At what biaxial strain in the (001) plane does Na4BrCl3 (Pm-3m) attain a volume per atom of 23.036 Å³, to within 0.090 Å³? Calculations with r2SCAN+D3(BJ) in VASP 6.6.1 are used to answer this. Calculations are available only at the following settings: 0, +1.5, +3 and +4.5 %.

At +4.5 %, the initial calculation yields 24.181 Å³. So far the value is too high. It is known that stretching a crystal usually gives it more volume. The search therefore moves to +1.5 %, and the result is 23.013 Å³. The result lies within the tolerance, so the search is concluded.